To find the pressure at which Al10WMo (P312) attains a lattice parameter a of 4.73 Å, within 0.01 Å, we performed a series of PBE calculations with CP2K. Since runs are possible only at 0, 4, 8, 12 and 16 GPa, the answer is restricted to these values.

The first calculation, at 8 GPa, gives 4.81 Å.
It is known that pressure usually shortens the lattice parameters. As the current result was too high, this pointed to 16 GPa as the next setting, and the run there gave 4.73 Å.
This value lies within the tolerance, so the search was complete after two runs.